Which of 10 crystals with the wurtzite structure has a bulk modulus of 58.7 GPa, within 3.0 GPa? The bulk modulus is calculated with SevenNet-0 in SevenNet, one candidate at a time. For each candidate the mean nearest-neighbour distance is already known from earlier calculations:

```
candidate  mean nearest-neighbour distance (Å)
BeSe                                    2.2478
ZnSe                                    2.4871
MgS                                     2.4647
ZnTe                                    2.6772
AlSb                                    2.6974
CuO                                     1.9392
InN                                     2.1838
MgSe                                    2.5978
AlP                                     2.3819
AlAs                                    2.4832
```

For crystals with the wurtzite structure, earlier results show that mean nearest-neighbour distance and bulk modulus mostly move in opposite directions: a larger mean nearest-neighbour distance usually means a lower bulk modulus. The choice follows from this.

Our first choice is CuO, and its bulk modulus is 124.6 GPa. Since the value is too high, we choose ZnSe, whose mean nearest-neighbour distance is larger, at 2.4871 Å. Its result is 57.6 GPa. Since this result lies within the tolerance, this crystal is the one sought.